The pressure at which ScInO3 (R3c) reaches the wanted mean nearest-neighbour distance

The question was at which pressure the mean nearest-neighbour distance of ScInO3 (R3c) reaches 2.047 Å, to within 0.002 Å. I've tried to answer it with PBEsol calculations in VASP 6.6.1. Bear in mind that the only settings available for runs are 0, 3, 6, 9 and 12 GPa.

Starting at 0 GPa, I obtained 2.074 Å. Because pressure usually brings the atoms closer together, a value that is too high tells you which side of the range to search. I therefore went to 6 GPa and got 2.053 Å. Fitting a straight line to the last two runs points to about 7.7 GPa. The run at 9 GPa, as close to that as the settings allow, gave 2.043 Å. None of the available settings gets within the tolerance. The target of 2.047 Å sits between the results for 6 GPa and 9 GPa, adjacent settings, and the better of them is 9 GPa with 2.043 Å. A linear interpolation suggests the target would be reached at about 7.8 GPa.